The task is to find, among 9 crystals of two elements, a crystal with a density of 2.495 g/cm³. The tolerance is 0.600 g/cm³. The calculations use PBEsol in VASP 6.6.1, one candidate at a time.

The following table gives one known value per candidate, the mean atomic mass.

| candidate | structure | mean atomic mass (u) |
|---|---|---|
| ZrSe2 | P2_1/c | 83.06 |
| CoSe | NiAs type | 68.95 |
| AlP | wurtzite | 28.98 |
| AlP | P4_2/mnm | 28.98 |
| InAu5 | Pmm2 | 183.28 |
| Cu3Ag2 | R-3m | 81.28 |
| NiGe | zinc blende | 65.66 |
| CoPt | C2/m | 127.01 |
| BeCu2 | cubic Laves | 45.37 |

We use a rule from earlier results for crystals of two elements. In these crystals, the density mostly rises with the mean atomic mass. So a higher mean atomic mass points to a higher density.

We start with InAu5. The calculation gives 17.115 g/cm³.

The value lies above the target. So the next candidate should have a lower mean atomic mass. We take BeCu2, whose mean atomic mass is 45.37 u. The result is 6.430 g/cm³.

Since the result is too high, the next candidate has a lower mean atomic mass. It is AlP (wurtzite), whose mean atomic mass is 28.98 u. The calculation gives 2.351 g/cm³.

The value meets the target of 2.495 g/cm³. The search ends with this crystal.